Search over biaxial strain in the (001) plane for TaW7 (C2/m). Goal: density 19.471 g/cm³ ± 0.020 g/cm³. Each run uses PBEsol in GPAW. Runs are available only at -2.25, -1.5, -0.75 and 0 %.

First run, at 0 %: 19.172 g/cm³. Current result: too low. Because stretching a crystal usually lowers its density, the search moves to -1.5 %. Result: 19.478 g/cm³. The target was 19.471 g/cm³. This result is within tolerance, and the search stops here.